The task is to find the strain along [1-100] under uniaxial stress that brings the volume per atom of Ga2SeS (P6_3mc) to 22.884 Å³, within 0.020 Å³. Each run is a SevenNet-l3i5+D3(BJ) calculation in SevenNet. Runs are available only at -2, -1, 0, +1 and +2 %.

We begin at 0 %. The result is 23.087 Å³. So far the value is too high. We know that stretching a crystal usually gives it more volume. The search therefore moves to -2 %. The result is 22.889 Å³. This falls within the tolerance. No further runs are needed.